## Selecting the biaxial strain in the (001) plane for a given density in SiO2 (C222_1)

Calculations with PBEsol in Quantum ESPRESSO are used to find the biaxial strain in the (001) plane at which the density of SiO2 (C222_1) matches 2.117 g/cm³, with a tolerance of 0.009 g/cm³. Runs were possible at -2, -1, 0, +1 and +2 % only, and the discussion below is confined to these settings.

The search begins at 0 %, where the result is 2.180 g/cm³. At +1 %, the calculation gives 2.138 g/cm³. This setting was selected because the preceding value was too high and because stretching a crystal usually lowers its density. The previous step brought the value closer to the target without reaching it. Continuing in the same direction, a run at +2 % yields 2.094 g/cm³. Although the target of 2.117 g/cm³ falls between the results obtained for +1 % and +2 %, which are neighbouring settings, neither result lies within the tolerance. Of the two, +1 % comes closest, giving 2.138 g/cm³. A straight line drawn between the two results would meet the target at roughly +1.5 %.